Searching crystals with the cubic perovskite structure that contain fluorine for a given volume per atom

Target: volume per atom equal to 15.936 Å³ within 0.400 Å³, among 12 crystals with the cubic perovskite structure that contain fluorine. Method PBE, code SIESTA 5.4.2, one candidate per run. For guidance, the known mean atomic mass of every candidate is listed below.

<table>
<tr><th>candidate</th><th>mean atomic mass (u)</th></tr>
<tr><td>CsSrF3</td><td>56</td></tr>
<tr><td>KPdF3</td><td>41</td></tr>
<tr><td>KNiF3</td><td>31</td></tr>
<tr><td>CsMnF3</td><td>49</td></tr>
<tr><td>CsNaF3</td><td>43</td></tr>
<tr><td>KMgF3</td><td>24</td></tr>
<tr><td>CsCaF3</td><td>46</td></tr>
<tr><td>CsMgF3</td><td>43</td></tr>
<tr><td>CsPbF3</td><td>79</td></tr>
<tr><td>KMnF3</td><td>30</td></tr>
<tr><td>KFeF3</td><td>30</td></tr>
<tr><td>KCoF3</td><td>31</td></tr>
</table>

For crystals with the cubic perovskite structure that contain fluorine, previous results show a trend: higher mean atomic mass, mostly larger volume per atom. The choice of candidates follows it.

1. First candidate: KMnF3, with a volume per atom of 15.011 Å³.
2. Too low. Moving to a higher mean atomic mass, I ran KNiF3 (mean atomic mass 31 u) and got 13.415 Å³.
3. The result for KNiF3 moved away from the target, against the rule of thumb, so mean atomic mass is not the only factor. Since the value is too low, a higher mean atomic mass is needed. CsNaF3, with 43 u, gives 18.567 Å³.
4. Fitting a line through the last two results gives a mean atomic mass of roughly 37 u. Of the remaining crystals, KPdF3 comes closest with 41 u, and gives 15.721 Å³.

That is close enough to 15.936 Å³ to be within the tolerance, so this crystal is the one sought.